Finding the biaxial strain in the (100) plane that gives Cu3PTe4 (I-42m) a target in-plane stress

The aim of this search is to find the biaxial strain in the (100) plane at which the in-plane stress of Cu3PTe4 (I-42m) reaches 0.671 GPa, within 0.100 GPa. The question is answered with PBEsol calculations in VASP 6.6.1. Runs can be carried out only at -2, -1, +1 and +2 %, so the answer has to be found among these settings.

The first calculation, at -1 %, gives -0.692 GPa.

So far the value is too low. Since more stretching needs more tensile stress, the next setting should lie on the side that corrects this, and +1 % was chosen. It gave 0.652 GPa. This is within the tolerance, and the search ends here after two runs.